We want the volume per atom of Hg2SeS (P3m1) to equal 28.917 Å³, within 0.009 Å³. The setting we vary is the strain along [0001] under uniaxial stress. Each run is a PBE calculation in Quantum ESPRESSO. Keep in mind that only a few settings are available. They are 0, +0.5, +1 and +1.5 %.

Our starting point is 0 %. There the calculation gives 28.861 Å³.
The current value is too low. Here the physics helps, since stretching a crystal usually gives it more volume. The next setting is therefore +1 %. It gives 28.978 Å³.
The last two runs define a straight line. That line hits the target near +0.48 %. We run at +0.5 %, the nearest setting, and obtain 28.920 Å³.
The result is close enough to the target of 28.917 Å³. We can stop the search now.

The next table repeats each run from the steps above. The rows follow the order of the runs.

```
strain (%)  volume per atom (Å³)
0                         28.861
1                         28.978
0.5                       28.920
```